Selecting from crystals that contain palladium by product of resistivity and mean free path

We search 9 crystals that contain palladium for one with a product of resistivity and mean free path of 9.794 ×10⁻¹⁶ Ω m² (to within 0.400 ×10⁻¹⁶ Ω m²), calculating candidates one by one with r2SCAN in VASP 6.6.1.

For each candidate, the volume per atom is already known from earlier calculations:

| candidate | structure | volume per atom (Å³) |
|---|---|---|
| TaPd2 | I4/mmm | 15.85 |
| Au5Pd | R32 | 17.14 |
| PdIr | P4/mmm | 14.53 |
| AuPd2SnSb | P3m1 | 19.87 |
| AlCuPd2 | I4/mmm | 13.60 |
| PdPt | P4/mmm | 15.11 |
| MgPd | CsCl type | 15.70 |
| AgPd2Sn | P-6m2 | 19.57 |
| PdRh | P4/mmm | 14.36 |

Since earlier results for crystals that contain palladium mostly pair a larger volume per atom with a larger product of resistivity and mean free path, we choose candidates accordingly.

The first candidate is PdPt, with a product of resistivity and mean free path of 4.319 ×10⁻¹⁶ Ω m². The value is too low, and Au5Pd, having a larger volume per atom of 17.14 Å³, is therefore examined. It gives 9.633 ×10⁻¹⁶ Ω m². With this result the crystal meets the target of 9.794 ×10⁻¹⁶ Ω m², and we stop after two runs.